# Screening crystals of two elements for a crystal with a given maximum atomic spin moment

This section identifies a crystal among 11 crystals of two elements whose maximum atomic spin moment equals 0.9 μB within 0.1 μB. Each candidate is calculated in turn with vdW-DF in SIESTA. The crystal structures come from a prior relaxation with PBEsol. We list the density of states near the Fermi level of all candidates, taken from earlier calculations, in the table below.

| candidate | structure | DOS within 0.2 eV of the Fermi level (states/eV per atom) |
|---|---|---|
| FeCo | Cmmm | 0.9 |
| CoNi6 | C2/m | 1.3 |
| MnNi3 | Cu3Au type | 1.0 |
| CoNi2 | CdI2 type | 1.2 |
| CrFe2 | P-3m1 | 1.0 |
| Ni3Pd | R-3m | 1.6 |
| CoPd | P4/mmm | 1.2 |
| FeNi3 | R-3m | 1.2 |
| CoRu | Pm | 1.4 |
| CoRu | CsCl type | 1.7 |
| AlNi7 | I4/mmm | 1.2 |

The choice of candidates follows a trend seen in earlier results for crystals of two elements. In these, a higher density of states near the Fermi level usually comes with a smaller maximum atomic spin moment. The first candidate is CoNi6, whose maximum atomic spin moment comes out at 1.7 μB. This is too high, so we turn to a crystal with a higher density of states near the Fermi level: Ni3Pd, with a density of states near the Fermi level of 1.6 states/eV per atom, gives 0.7 μB. The value falls short of the target. We therefore choose CoRu (Pm), whose density of states near the Fermi level is lower at 1.4 states/eV per atom, and obtain 1.3 μB. The search does not yield a crystal. By the guiding rule and the computed results, a suitable crystal has a density of states near the Fermi level above 1.4 states/eV per atom and below 1.6 states/eV per atom. None of the candidates left untried meets this condition. The nearest value among the results belongs to Ni3Pd and amounts to 0.7 μB.